Runs with PET-OMAD-S in UPET are made on 12 crystals that contain zirconium, one candidate at a time, to find one with a density of 10.6 g/cm³ to within 0.3 g/cm³. The mean atomic mass of every candidate is already known and is listed below.

```
candidate      structure  mean atomic mass (u)
Zr3Ta2C5            R-3m                  69.6
ZrHf2MoSi4          Pmmm                  82.1
ZrCuPb          P6_3/mmc                 120.7
ZrTiSi2O8           Immm                  26.9
ZrHfO4              Pmmm                  55.6
ZrTaC2              Pmm2                  74.0
Zr2HfTiSi4            Pm                  65.1
ZrTa4C5             Immm                  87.5
Zr2MoC2N            P3m1                  52.7
Zr3Ge4Sn2C          Imm2                  81.4
Zr2Nb2RuN5           R3m                  53.9
ZrTiTa2Ir4Si4         Pm                 115.2
```

The choice is steered by earlier results for crystals that contain zirconium, in which mean atomic mass and density mostly rise together, a higher mean atomic mass going with a higher density.

Starting with Zr3Ta2C5: 9.7 g/cm³. Below target, hence a candidate with a higher mean atomic mass: Zr3Ge4Sn2C, with 81.4 u, giving 5.4 g/cm³. Against expectation, Zr3Ge4Sn2C lands further from the target. Mean atomic mass is evidently not the only factor, and the search continues. As the result is below the target, the next candidate should have a higher mean atomic mass. ZrCuPb, at 120.7 u, comes out at 10.5 g/cm³. This crystal meets the target of 10.6 g/cm³, so no further candidates need checking.